The goal is to find the biaxial strain in the (001) plane at which the band gap of Sr2HfTiO6 (Pmm2) comes to 2.569 eV, give or take 0.030 eV. The tool for this is PBEsol, run in Quantum ESPRESSO. The calculations could be run only at -2.4, -1.2, 0, +1.2 and +2.4 %.

We start at 0 %. The result is 2.400 eV. The value is too low. One run cannot tell us the direction, so we try +1.2 % next. The result is 2.251 eV. Following a straight line through the last two points leads to about -1.4 %. The nearest setting on offer is -1.2 %, and it yields 2.553 eV. It lies within the tolerance of the target. No further run is needed.